This search covers 12 crystals that contain indium. The target transverse speed of sound is 1.39 km/s, with a tolerance of 0.08 km/s. One candidate at a time is calculated with SevenNet-0, using SevenNet 0.13.0. For every candidate, the mean atomic mass is known beforehand. The following table gives it.

| candidate | structure | mean atomic mass (u) |
|---|---|---|
| Sc3Al2InN6 | Cm | 32 |
| YScIn2N4 | Cm | 52 |
| YAl4Ga2InO12 | R3 | 32 |
| MnInNi2 | Pm-3m | 72 |
| AlGaIn2O6 | Cm | 42 |
| YAlInN3 | P3m1 | 45 |
| Ga2In2SiO8 | C2/m | 40 |
| InSb | zinc blende | 118 |
| Al2GaInSb4 | I-42m | 91 |
| In3SbAs2 | Cm | 103 |
| AlInGeSnO6 | R3 | 43 |
| AlInPd | half-Heusler | 83 |

We use a rule from earlier results for crystals that contain indium. In these crystals, the transverse speed of sound mostly falls as the mean atomic mass rises. So a higher mean atomic mass points to a lower transverse speed of sound.

AlInGeSnO6 is the first candidate. It gives a transverse speed of sound of 2.66 km/s. This is above the target. A higher mean atomic mass should help. AlInPd has a mean atomic mass of 83 u, and its result is 1.37 km/s. AlInPd meets the target. Its value is 1.37 km/s.